I looked for the biaxial strain in the (001) plane that gives AgMo (Cmmm) a density of 10.573 g/cm³, allowing 0.020 g/cm³ either way. The calculations use PBEsol in SIESTA 5.4.2. The available runs cover -1.6, -0.8, 0, +0.8 and +1.6 % and nothing in between.

My first calculation is at -1.6 %. It gives 10.864 g/cm³. With the value too high, I used what is known from physics: stretching a crystal usually lowers its density. That pointed me to 0 %, and the run gave 10.658 g/cm³. By a linear estimate from the last two runs, the target lies near +0.66 %. I run the closest available setting, +0.8 %, and get 10.562 g/cm³. That is within the tolerance, so I ended the search here after three runs.